Calculations with PET-OMAD-S, run in UPET, were set up to find the biaxial strain in the (001) plane at which the maximum zone-centre phonon frequency without LO shift of HfO2 (P4_2/nmc) reached 630 cm⁻¹, give or take 1 cm⁻¹. Only a fixed set of settings was available for the simulations: 0, +0.75, +1.5 and +2.25 %.

Starting at 0 %, the calculation returned 654 cm⁻¹. An extreme setting opened the search and produced a value above the target. The next step therefore went the only way left, to +0.75 %, where the result was 639 cm⁻¹.

A straight line through the last two runs reached the target at about +1.20 %. The nearest available setting was +1.5 %, which gave 634 cm⁻¹. According to a linear estimate from the last two points, the target lay at about +2.10 %. The run at +2.25 %, the nearest setting, gave 630 cm⁻¹. That was close enough to 630 cm⁻¹, and the search ended after four runs.